There are 12 crystals that contain boron to choose from. We want one whose Debye temperature is 619.31 K, to within 30.00 K. The Debye temperature is calculated for each candidate in turn, with the unnamed plane-wave code at the PBEsol level.

The table below shows the mean nearest-neighbour distance for each candidate. These values come from earlier calculations.

```
candidate   structure  mean nearest-neighbour distance (Å)
Al3B2AsP4         R3m                               2.1610
LiMg4B3N6       Im-3m                               1.6660
LuB2           P6/mmm                               2.1032
AlB3As2P2         R3m                               2.0650
ThLaRu6B4      P6/mmm                               2.3328
InB2SbP2         P3m1                               2.1524
Ba3BPO3      P6_3/mmc                               2.1287
ThMoB4           Cmmm                               2.0465
B4AsP3             Cm                               1.9640
Al4GaB7N12       P3m1                               1.6194
B3P2N          Cmc2_1                               1.7076
WMoB             P3m1                               2.1541
```

Among crystals that contain boron, a larger mean nearest-neighbour distance mostly goes with a lower Debye temperature. This comes from earlier results. It helps us pick the next candidate.

Candidate 1 is LiMg4B3N6. It gives 701.61 K. Above target. The next choice is B3P2N, with a larger mean nearest-neighbour distance of 1.7076 Å. Its result is 1221.09 K. The rule of thumb fails for B3P2N. Its result moved away from the target, so the mean nearest-neighbour distance is not the whole story. Since the value is too high, we look for a larger mean nearest-neighbour distance. WMoB has 2.1541 Å. It gives 512.71 K. A straight line through the last two results puts the target at a mean nearest-neighbour distance of about 2.0869 Å. Of the remaining candidates, LuB2 comes nearest (2.1032 Å). It gives 634.51 K. We have our crystal. LuB2 yields 634.51 K, within range of 619.31 K, after four runs.